You vary the biaxial strain in the (001) plane for Ge (diamond) until its density comes to 5.12 g/cm³ within 0.01 g/cm³. The calculations run in CP2K 2026.2 with PBE. You can run the calculation only at -1.5, -0.75, 0, +0.75 and +1.5 %.

A first calculation at 0 % gives 5.02 g/cm³. The current value is too low. From physics we know that stretching a crystal usually lowers its density, so -0.75 % is the sensible next choice. It yields 5.07 g/cm³. The last two runs, joined by a straight line, suggest about -1.50 %. The closest available choice is -1.5 %, and it yields 5.12 g/cm³. That meets the target within the tolerance. The search ends here, after three runs.